Which of the films with (110) faces has the wanted ionisation energy

Target: an ionisation energy of 4.22 eV, within 0.07 eV. Candidates: 9 films with (110) faces. Each is calculated in turn with PBE in GPAW. The table lists the band gap of each candidate, taken from earlier calculations.

| candidate | crystal structure | film | band gap (eV) |
|---|---|---|---|
| SiO2(110) | C222_1 | 4.4 Å | 5.4 |
| MgSe(110) | zinc blende | 6.3 Å | 2.6 |
| NaAgO(110) | half-Heusler | 6.0 Å | 0.5 |
| CuSe2(110) | Pa-3 | 4.4 Å | 0.3 |
| LiGaTe2(110) | I-42d | 6.8 Å | 1.8 |
| InBi(110) | – | 10 Å, Bi at the surface | 0.2 |
| LiI(110) | rock salt | 6.4 Å | 3.2 |
| HgSe(110) | zinc blende | 11.1 Å | 0.4 |
| NaLiSiH6(110) | F-43m | 5.0 Å | 2.2 |

Among films with (110) faces, a larger band gap has mostly gone with a higher ionisation energy in earlier results. The choice follows this trend. For MgSe(110), the first candidate, the ionisation energy comes out as 5.90 eV. That is too high, so the next candidate has a smaller band gap: CuSe2(110), at 0.3 eV. It gives 5.45 eV. Since the value is too high, InBi(110) is tried next for its smaller band gap of 0.2 eV. It gives 4.17 eV. A match. Search finished after three runs.